Finding a set maximum gap near the Fermi level among point defects in crystals that contain indium

Which of 9 point defects in crystals that contain indium has a maximum gap near the Fermi level of 0.331 eV, within 0.050 eV? Runs with LDA in Quantum ESPRESSO test one candidate at a time. Earlier calculations give the distance to the site's neighbours of each candidate. The table lists them.

```
candidate	crystal structure	defect	mean distance to neighbours (Å)
Sc2InN3	P-3m1	4.17% O	2.327
ZnAlInS4	I-4	Ge-doped, cell of 35 atoms	2.395
Sc2Al2InN5	R3m	Zn-doped, cell of 40 atoms	2.165
In2SeS	P-6m2	25% Cd	2.505
Sc3InN4	Cmmm	Sn-doped, cell of 32 atoms	2.219
ScAlInN3	P3m1	O-doped, cell of 24 atoms	2.200
GaInN2	P3m1	Zn-doped, cell of 36 atoms	1.988
Al2In2As3P	Pm	12.5% Pb	2.725
Sc2AlInO6	R3	Ge-doped, cell of 40 atoms	1.924
```

For point defects in crystals that contain indium, earlier results link distance to the site's neighbours and maximum gap near the Fermi level. A larger distance to the site's neighbours mostly comes with a smaller maximum gap near the Fermi level. The choice below follows this. The first candidate, Zn-doped Sc2Al2InN5, gives 1.141 eV. The result is too high. Next is a crystal with a larger distance to the site's neighbours: Ge-doped ZnAlInS4, with 2.395 Å. It gives 1.474 eV. This step went away from the target, although the rule of thumb said otherwise. So the distance to the site's neighbours does not explain everything. Ge-doped ZnAlInS4 is set aside, and the search continues. With the result too high, I turned to Al2In2As3P with 12.5% Pb, which has a larger distance to the site's neighbours (2.725 Å), and obtained 0.266 eV. The result is too low. Next is a crystal with a smaller distance to the site's neighbours: In2SeS with 25% Cd, with 2.505 Å. It gives 0.363 eV. The result is within the tolerance. This crystal is the answer. The search took four runs.